Finding the shear strain between [100] and [010] that gives BaSrZr2O6 (Amm2) its target band gap

We want the shear strain between [100] and [010] at which the band gap of BaSrZr2O6 (Amm2) comes to 3.23 eV, give or take 0.01 eV. Calculations with PBE in CP2K should tell us. The crystal structures had been relaxed beforehand with PBEsol. Keep in mind that the calculations can only be done at 0, +1.12, +2.25 and +3.38 %.

The first run, at 0 %, gives 3.34 eV. Too high at the very first setting, which was already at the edge of the range. So the search can only continue on one side, and +2.25 % is the next stop. It returns 3.28 eV.

A straight line through the last two runs reaches the target at about +4.1 %. The nearest available setting is +3.38 %, which gives 3.23 eV. The search ends here, since this is within the tolerance. Total: three runs.